Goal: find the strain along [100] under uniaxial stress at which the volume per atom of Al2SbAs (P-4m2) is 25.100 Å³, give or take 0.020 Å³. The calculations are done with LDA in CP2K. Only a fixed set of settings is available for runs, namely -3, -2, -1 and 0 %.

We start at 0 % and get 25.250 Å³. We know that stretching a crystal usually gives it more volume. With the current value too high, that points toward -1 %, which comes out at 25.113 Å³. With that, the result is inside the tolerance and no further runs are needed.